Calculations with PBEsol in the unnamed code were run on one candidate at a time to find which of 12 crystals that contain niobium had an elastic constant C12 of 226.90 GPa, within 7.00 GPa.

Earlier calculations had already given formation energy for every candidate. These values are listed below.

\begin{tabular}{lr}
\hline
candidate & formation energy (eV/atom) \\
\hline
TaNb4C2N3 (P-6m2) & -0.910 \\
HfNb2C3 (P-3m1) & -0.773 \\
ScNbB4 (P6/mmm) & -0.956 \\
NbRe2 (CdI2 type) & -0.018 \\
NbVO4 (I4\_1md) & -2.567 \\
TiNbB4 (P6/mmm) & -0.976 \\
Ba2NbBiO6 (P4/mmm) & -2.411 \\
NbVC2 (P4/mmm) & -0.501 \\
NbVRuC (P-6m2) & -0.362 \\
NbSiC2 (P6\_3mc) & 0.137 \\
Ba5Ta2Nb2O15 (P-3m1) & -3.076 \\
NbWSi2C4 (P3m1) & 0.127 \\
\hline
\end{tabular}

Earlier results for crystals that contain niobium showed that those with a higher formation energy mostly had a higher elastic constant C12. This guided the choice of candidates.

The first candidate was TaNb4C2N3, with an elastic constant C12 of 205.12 GPa. The result was below the target, so the next candidate had a higher formation energy. This was NbVC2 (−0.501 eV/atom), which gave 226.20 GPa. With a result within the tolerance around the target of 226.90 GPa, this crystal was taken as the match after two runs.